Adjustment of the in-plane stress of MgCdTeS (R3m) by variation of biaxial strain in the (11-20) plane

The target is an in-plane stress of -0.368 GPa ± 0.040 GPa for MgCdTeS (R3m). The biaxial strain in the (11-20) plane is varied, and each setting is evaluated with CHGNet 0.3.0 in the chgnet package. Runs can be carried out at -1, -0.5, +0.5 and +1 % and at no other settings.

Starting at +0.5 % gave 0.227 GPa. Because more stretching needs more tensile stress, a result that is too high indicates on which side the next setting lies. -1 % was therefore run, giving -0.368 GPa. This lies within the tolerance, and the search was completed.